**The biaxial strain in the (0001) plane at which GaAlN2 (P3m1) reaches a target mean nearest-neighbour distance**

We determine the biaxial strain in the (0001) plane for which the mean nearest-neighbour distance of GaAlN2 (P3m1) equals 1.9122 Å within 0.0006 Å, and we do so by running CHGNet 0.3.0 calculations in the chgnet package. For this question, the available settings are -1, -0.5, 0, +0.5 and +1 %, and we cannot compute any values in between.

The first run, at +0.5 %, gives 1.9203 Å. The current value is too high, and stretching a crystal usually moves its atoms apart. The next setting is therefore 0 %. It returns 1.9182 Å. From a linear estimate based on the last two runs, we expect the target near -1.43 %. We run at -1 %, the closest available setting, and obtain 1.9120 Å. This meets the target of 1.9122 Å within the tolerance, and the search finishes after three runs.